## The bulk modulus of crystals that contain aluminium and the search for a target value

The question is which of 15 crystals that contain aluminium reaches a bulk modulus of 185 GPa, to within 7 GPa. Each candidate is calculated in turn using PBEsol in VASP. For each candidate, the formation energy was already available from earlier calculations:

| candidate | structure | formation energy (eV/atom) |
|---|---|---|
| LuAl2 | cubic Laves | -0.4962 |
| Al2Cu | I4/mcm | -0.1762 |
| AlGaTeS2 | Imm2 | -0.7108 |
| Al2SbAs | P4/mmm | -0.0361 |
| AlIn3Sb4 | P-43m | -0.0772 |
| Sc2AlN3 | Cmc2_1 | -1.7212 |
| AlIn2As3 | I-4m2 | -0.2633 |
| ScAl2GaN4 | P4mm | -1.1893 |
| AlCu2Ru | F-43m | -0.1446 |
| Al5B3N8 | Pm | -1.1743 |
| MgAl2GeN4 | I-4 | -1.0692 |
| Al2CdSnSb4 | Cm | -0.0319 |
| AlCuSe2 | R-3m | -0.4560 |
| Sc2AlInN4 | R3m | -1.2696 |
| La3AlC | Pm-3m | -0.1699 |

Earlier results for crystals that contain aluminium show that those with a higher formation energy mostly have a lower bulk modulus. This was used to guide the choice of the next candidate.

We start with LuAl2, which gives a bulk modulus of 89 GPa.

The value lies below the target. The next candidate, ScAl2GaN4, has a lower formation energy of -1.1893 eV/atom and gives 230 GPa.

A straight line through the last two results suggests a formation energy near -0.9681 eV/atom. Of those remaining, MgAl2GeN4 (-1.0692 eV/atom) is closest, and it gives 183 GPa.

This crystal meets the target within the tolerance, which ended the search after three runs.